## Which biaxial strain in the (001) plane brings the mean nearest-neighbour distance of GdScO3 (Pnma) to a set value?

The task is to find the biaxial strain in the (001) plane at which GdScO3 (Pnma) has a mean nearest-neighbour distance of 2.139 Å, within 0.001 Å. Calculations with MACE-MPA-0+D3(BJ) in MACE 0.3.16 provide the answer. For this task, you pick your runs from 0, +1, +2 and +3 % and from nothing else.

Run one uses +1 % and returns 2.130 Å.
The current value is too low. From physics we know that stretching a crystal usually moves its atoms apart, so +3 % is the sensible next choice. It yields 2.139 Å.
With this result the search is complete.